### Matching a wanted band gap among crystals of space group Cmcm that contain oxygen

My aim was a crystal with a band gap of 3.457 eV, within 0.200 eV, chosen from 11 crystals of space group Cmcm that contain oxygen. I calculated each candidate's band gap in turn with PBE in GPAW. All structures were first relaxed with PBEsol, and the calculations start from those.

The mean atomic mass is already known for all candidates, as listed here:

```
candidate  mean atomic mass (u)
Cs2PbO3                   86.84
Y3TaO7                    50.88
NaClO4                    20.41
NaNbO3                    32.78
RbClO4                    30.82
Pb2O3                     92.48
Li4ZrO4                   20.33
CsCuO2                    57.11
Al2O3                     20.39
MgZr2O5                   35.84
SrNiTeO                   72.48
```

Earlier results for crystals of space group Cmcm that contain oxygen show that those with a higher mean atomic mass mostly have a smaller band gap, and I used this to guide my choice.

The search opens with SrNiTeO, whose band gap turns out to be 0.000 eV. That is too low, so next comes a crystal with a lower mean atomic mass: RbClO4, with 30.82 u. It gives 5.647 eV. Drawing a straight line through the last two results, I expect the target near a mean atomic mass of 46.98 u. The closest candidate left is Y3TaO7, at 50.88 u, which gives 3.521 eV. This crystal fits the target of 3.457 eV, and I stopped there after three runs.